The task is to determine the pressure that brings the minimum direct gap of Li2S (antifluorite) to 4.990 eV, allowing a deviation of 0.020 eV. Each run is a PBEsol calculation in Quantum ESPRESSO 7.5. Consider only 0, 5, 10, 15 and 20 GPa, since runs at any other setting are not possible here.

We begin at 0 GPa and obtain 4.212 eV. At the outermost setting the value is too low. The remaining candidates all lie on one side, and the next is 5 GPa. This run gives 4.739 eV. The last step went the right way but not far enough. The next run is at 15 GPa, further on, and gives 4.979 eV. Since this agrees with the target 4.990 eV within the tolerance, the search stops here.